**A search among crystals that contain gallium for a given effective electron mass**

The goal is an effective electron mass of 0.46 mₑ, within 0.02 mₑ. We test 11 crystals that contain gallium one by one, using PBEsol in the unnamed plane-wave code. Earlier calculations provide the following values of band gap.

| candidate | band gap (eV) |
|---|---|
| Ga3In2N5 (C2) | 0.64 |
| AlGaInAs3 (Cc) | 0.58 |
| Al2GaB2P5 (R3m) | 0.59 |
| GaIn4P5 (R3m) | 0.47 |
| Al3Ga2InSb6 (Pm) | 0.47 |
| La2GaAg3O6 (C2/m) | 2.07 |
| GaAlN2 (Pmc2_1) | 2.96 |
| Sc3GaN4 (R-3m) | 0.44 |
| Al2GaInN4 (P-42m) | 1.88 |
| Ga4In3P7 (R3m) | 0.76 |
| Al2GaIn2N5 (R3m) | 0.70 |

Earlier results for crystals that contain gallium show that a larger band gap mostly goes with a larger effective electron mass. This guides the choice. First, Ga3In2N5: the effective electron mass is 0.08 mₑ. Below the target, the search moves to a larger band gap and takes La2GaAg3O6 (2.07 eV). This gives 0.64 mₑ. Linear estimate: a band gap of about 1.61 eV. Nearest remaining candidate: Al2GaInN4, at 1.88 eV. Result: 0.21 mₑ. The search found no matching crystal. Judging by the results and the guiding rule, the wanted band gap lies between 1.88 eV and 2.07 eV. The untried candidates all fall outside these limits. Of the computed crystals, La2GaAg3O6 came nearest, at 0.64 mₑ.